The question was which of 15 crystals that contain fluorine would give a volume per atom of 12.35 Å³, with a tolerance of 0.30 Å³. Candidates were calculated one after the other with PBE+U in VASP. For all candidates, the mean atomic mass was available in advance, as listed in the following table.

| candidate | structure | mean atomic mass (u) |
|---|---|---|
| CaMn2F8 | I422 | 27.4 |
| NaSrV2F11 | I4/m | 28.1 |
| NaMgCrF6 | P321 | 23.7 |
| Cs4VCuF8 | I4/mcm | 57.0 |
| Ca3VO4F | I4/mcm | 28.2 |
| MnSbO3F | P2_1/c | 40.6 |
| KV2F7 | Cmmm | 27.4 |
| CsFe4O5F | C2/m | 41.4 |
| K2MnNiF6 | R3m | 30.6 |
| SrLiVF6 | P-31c | 28.8 |
| Cs4NiCu3F12 | Im-3m | 50.4 |
| RbVCuF5 | Imma | 36.9 |
| NiWO3F2 | Cmcm | 46.9 |
| Tl2CoF5 | Cmcm | 70.3 |
| CoPbF4 | I4/mcm | 57.0 |

Previous results for crystals that contain fluorine pointed to a larger volume per atom in those with a higher mean atomic mass, and this served as the guide for the search.

First, K2MnNiF6 was calculated, giving a volume per atom of 15.41 Å³.

With the result too high, we chose NaMgCrF6, whose mean atomic mass of 23.7 u was lower. Its calculation gave 12.28 Å³.

This was the crystal we had been looking for, and the search ended there.